## Mean nearest-neighbour distance of KNiF3 (cubic perovskite) as a function of biaxial strain in the (001) plane

The task is to locate the biaxial strain in the (001) plane for which the mean nearest-neighbour distance of KNiF3 (cubic perovskite) equals 2.2108 Å, with a tolerance of 0.0009 Å. All runs use PBE in VASP. Because the runs were restricted to -0.75, 0, +0.75 and +1.5 %, intermediate settings are not considered here.

A first calculation is made at 0 % and gives 2.2075 Å.
Given that stretching a crystal usually moves its atoms apart, and that the present value is too low, the setting +1.5 % follows. Its result is 2.2141 Å.
According to a linear estimate from the last two runs, the target lies at about +0.75 %. A run at the nearest available setting, +0.75 %, gives 2.2106 Å.
The result is close enough to the target value of 2.2108 Å, so the search ends after three runs.